**Setting the in-plane stress of HfN (rock salt) through the choice of biaxial strain in the (001) plane**

Using CP2K with optB88-vdW, we change the biaxial strain in the (001) plane for HfN (rock salt) until its in-plane stress lies within 2.0 GPa of -20.2 GPa. The available settings are -2.4, -1.2, +1.2 and +2.4 %, and no others.

We start at +2.4 % and obtain 13.8 GPa.

So far the result is too high, and more stretching needs more tensile stress. The search therefore moves to -1.2 % and obtains -8.7 GPa.

A straight line through the last two runs reaches the target near -3.0 %. The nearest available setting is -2.4 %, which gives -18.9 GPa.

The result is close enough to -20.2 GPa, and the search ends here.